This section searches 9 crystals of space group P-3m1 for a crystal with an elastic constant C11 of 568.3 GPa, to within 20.0 GPa. Each candidate in turn is calculated in the unnamed plane-wave code with r2SCAN.

As a starting point, the volume per atom of each candidate is taken from earlier calculations and shown in the table.

```
candidate,volume per atom (Å³)
Nb4Ru2CN,13.745
Mg2GeO4,10.982
VWC2,9.946
AlCu2Pt,13.408
W5Mo4,15.778
Hf2TaC2N,11.726
Rb2PdC2,26.455
SrCa2F6,14.323
Hf2TiCN2,11.224
```

Within crystals of space group P-3m1, earlier results show the elastic constant C11 mostly falling as the volume per atom rises, so that a larger volume per atom points to a lower elastic constant C11. This guides the selection.

For W5Mo4, the first candidate, the calculation gives 485.9 GPa.

With the last value too low, Nb4Ru2CN is taken next, as its volume per atom (13.745 Å³) is smaller. The calculation yields 382.1 GPa.

Contrary to the rule of thumb, Nb4Ru2CN lies further from the target than the previous candidate. The volume per atom alone does not decide the outcome, and the search goes on. Since the value falls short of the target, the search moves to VWC2, whose volume per atom of 9.946 Å³ is smaller. Its result is 559.0 GPa.

With this result inside the tolerance, the search among the crystals stops here.